## Finding the share of I replaced by Br that gives KI (rock salt) a set mean nearest-neighbour distance

Question: at which share of I replaced by Br does the mean nearest-neighbour distance of KI (rock salt) reach 3.479 Å, within 0.010 Å? Answered with PBEsol calculations in VASP. Calculations can be done at 0, 25, 50, 75 and 100 % only.

Starting at 100 %, the result is 3.278 Å.

With the first run at one end of the range and its value too low, there is only one direction left to search. 75 % comes next and yields 3.347 Å.

A straight line through the last two runs reaches the target at about 27 %. Nearest available setting: 25 %, giving 3.459 Å.

Not far enough yet. 0 %, further on, yields 3.508 Å.

No available setting is within the tolerance. Between the neighbouring settings 0 % and 25 % the result passes 3.479 Å, but neither value is near enough. 25 % is closer and gives 3.459 Å. Drawing a straight line between the two results gives about 15 % as the crossing point.

The runs described so far, in the order they were made:

| share replaced (%) | mean nearest-neighbour distance (Å) |
|---|---|
| 100 | 3.278 |
| 75 | 3.347 |
| 25 | 3.459 |
| 0 | 3.508 |